Dependence of the lattice parameter c of ZrO2 (P4_2/nmc) on share of Zr replaced by Hf

For ZrO2 (P4_2/nmc), the share of Zr replaced by Hf yielding a lattice parameter c of 5.2079 Å to within 0.0010 Å is sought. r2SCAN calculations with the unnamed code are used for this purpose. The accessible settings were limited to 0, 25, 50, 75 and 100 %, and no intermediate values were considered.

The search is started at 50 %, where 5.2149 Å is obtained.

Being too high, this value is followed by a second run at 25 %, which is needed to determine the direction of change and gives 5.2210 Å.

A linear estimate from the last two runs places the target near 79 %, so the closest available setting, 75 %, is used next and yields 5.2085 Å.

This result is within the tolerance, so the search was concluded.

The runs are summarized below in chronological order.

| share replaced (%) | c (Å) |
|---|---|
| 50 | 5.2149 |
| 25 | 5.2210 |
| 75 | 5.2085 |